**Setting the mean nearest-neighbour distance of Mg3In3Si2 (Pm) by adjustment of the biaxial strain in the (001) plane**

To find the biaxial strain in the (001) plane that brings the mean nearest-neighbour distance of Mg3In3Si2 (Pm) to 2.6960 Å within 0.0030 Å, a series of PET-MAD-S 1.6 calculations was run in UPET 0.3.1. Calculations are, however, available only at -3.6, -2.4, -1.2 and 0 %, so the answer must be drawn from these settings alone.

We begin at 0 %, which gives 2.7394 Å. Because stretching a crystal usually moves its atoms apart, a value that is too high indicates which side of the range to explore. The next run, at -1.2 %, yields 2.7194 Å. Taking the last two results to lie on a straight line gives an estimate of about -2.6 %, and the run is made at the nearest available setting, -2.4 %. It gives 2.6970 Å. After three runs, the setting -2.4 % yields 2.6970 Å, which satisfies the target of 2.6960 Å.

All the runs discussed in this section are collected below, in order of execution.

\begin{tabular}{lr}
\hline
strain (\%) & mean nearest-neighbour distance (Å) \\
\hline
0 & 2.7394 \\
-1.2 & 2.7194 \\
-2.4 & 2.6970 \\
\hline
\end{tabular}